Finding the pressure that gives Ge3SnSe3S (Pm) the wanted lattice parameter b

The goal is to find the pressure at which the lattice parameter b for Ge3SnSe3S (Pm) comes to 3.876 Å, within 0.003 Å. I ran rev-vdW-DF2 calculations in VASP at several settings. Only 0, 1, 2 and 4 GPa are available as settings for the runs, so intermediate values can't be checked directly.

At 0 GPa, the first calculation comes out at 3.904 Å. The value so far is too high. Since pressure usually shortens the lattice parameters, the next setting to try is 1 GPa, which gave 3.892 Å. A straight line through the last two runs hits the target at about 2.3 GPa. The nearest setting available is 2 GPa, which gives 3.878 Å. Good enough, as it's inside the tolerance, and the search ends there.